### Finding the biaxial strain in its plane that brings HgSiSeC (single layer) to a chosen film height

To find where the film height of HgSiSeC (single layer) comes to 3.211 Å, within 0.007 Å, we vary the biaxial strain in its plane and calculate each setting with PBE in GPAW. We can compute the crystal only at 0, +1.5, +3 and +6 %.

The first run, at 0 %, gives 3.290 Å. No setting lies past the first one, and that first run gives a value that is too high. The search therefore turns to the remaining side and tries +3 %, which produces 3.216 Å. The value falls inside the tolerance around the target, which ends the search after two runs.